### Tuning the maximum zone-centre phonon frequency without LO shift of SiC (zinc blende) through the strain along [111] under uniaxial stress

At which strain along [111] under uniaxial stress does the maximum zone-centre phonon frequency without LO shift of SiC (zinc blende) come to 799.9 cm⁻¹, within 3.0 cm⁻¹? This is answered with calculations using PBE in VASP 6.6.1. At settings other than -3, -1.5, 0, +1.5 and +3 %, no runs could be done.

The search begins at 0 %, and the result there is 774.8 cm⁻¹.

The value is too low. Since a single run does not show the direction, a second run follows at -1.5 %, giving 798.4 cm⁻¹.

The difference from the target is within the tolerance, and the search was complete after two runs.